This search looked for a crystal among 11 crystals that contain potassium with a band gap of 5.76 eV, within 0.20 eV. The band gap was computed one candidate at a time, with r2SCAN+rVV10 in the unnamed code.

Before the search began, the mean atomic mass of each candidate was known. It is given below.

```
candidate,structure,mean atomic mass (u)
KF,Pm-3m,29.05
KF,CsCl type,29.05
KCdF3,cubic perovskite,41.70
KI,CsCl type,83.00
KCl,CsCl type,37.27
KBr,CsCl type,59.50
K3GaF6,Fm-3m,30.10
KI,zinc blende,83.00
K2Te,antifluorite,68.60
K2PtCl6,Fm-3m,54.00
K2NiO2,I4/mmm,33.78
```

Since earlier results for crystals that contain potassium mostly paired a higher mean atomic mass with a smaller band gap, this was used to decide which candidate to try.

First, KI (zinc blende) was calculated, giving a band gap of 4.37 eV. To bring the value up, a candidate with a lower mean atomic mass was needed. The choice was KBr, at 59.50 u, and its result was 4.80 eV. This was too low, so a crystal with a lower mean atomic mass was chosen next: K2PtCl6, whose mean atomic mass was 54.00 u. It gave 1.95 eV. For K2PtCl6, the result went the wrong way, against the rule of thumb. The mean atomic mass was therefore not the whole story, and the search continued. To bring the value up, a candidate with a lower mean atomic mass was needed. The choice was KF (Pm-3m), at 29.05 u, and its result was 7.85 eV. From a straight line through the last two results, the target corresponded to a mean atomic mass of about 37.89 u. Among the candidates left, KCl was nearest at 37.27 u. Its result was 5.87 eV. This matched the target of 5.76 eV, and the search was stopped.